Finding a crystal with a target minimum direct gap among crystals of space group Amm2

Which of 15 crystals of space group Amm2 has a minimum direct gap of 1.05 eV, within 0.10 eV? We answer this by calculating the minimum direct gap with r2SCAN in GPAW 26.7.0, one candidate after the other.

Earlier calculations have already provided the volume per atom of these candidates. They are listed here.

```
candidate,volume per atom (Å³)
AlGaIn6S8,25.611
CaZn3O4,13.595
Ba2ScTaO6,14.157
CsSnIBr2,42.216
SrCa3Zn2N4,16.865
Hf3TiO8,10.790
AlB3Sb4,20.824
Ga2In6Te7S,30.996
Si6GeSn,22.131
AlB3As4,16.056
CaHf2PbO6,13.679
KYHf2O6,13.818
Si3Ge4Sn,23.102
Ga3InAs4,24.225
AlGaIn2Sb4,31.821
```

To choose the next candidate, the workflow relies on earlier results for crystals of space group Amm2: in these, a larger volume per atom mostly comes with a smaller minimum direct gap. Our first calculation, for CsSnIBr2, gives a minimum direct gap of 0.39 eV. Too low, so we choose a smaller volume per atom. The next candidate is AlGaIn2Sb4 (31.821 Å³), which gives 0.29 eV. With AlGaIn2Sb4, the value moved away from the target instead of toward it. The volume per atom alone does not decide the outcome, and we continue. Since the value is too low, we pick AlGaIn6S8, whose volume per atom is smaller at 25.611 Å³. The calculation gives 1.06 eV. Since this matches 1.05 eV within the tolerance, the search ends with this crystal.